The question addressed here is which of 14 crystals of space group I4_1/amd reaches a density of 3.1 g/cm³, with a tolerance of 0.7 g/cm³. It is answered by calculating the density with PBEsol in the unnamed plane-wave code, candidate by candidate.

The mean atomic mass of each candidate is already known and is listed below.

| candidate | mean atomic mass (u) |
|---|---|
| Pt | 195.1 |
| Ga | 69.7 |
| Rh | 102.9 |
| FeB | 33.3 |
| Mg | 24.3 |
| Os | 190.2 |
| Cu | 63.5 |
| In | 114.8 |
| S | 32.1 |
| C | 12.0 |
| Re | 186.2 |
| K | 39.1 |
| Tl | 204.4 |
| Au | 197.0 |

The search is guided by earlier results for crystals of space group I4_1/amd: in these, a higher mean atomic mass is mostly accompanied by a higher density. The search begins with Re, for which the calculated density is 19.3 g/cm³. Too high, so C is tried next, with a lower mean atomic mass of 12.0 u. Its result is 3.6 g/cm³. The deviation from the target is within the tolerance, which identifies this crystal as the one sought.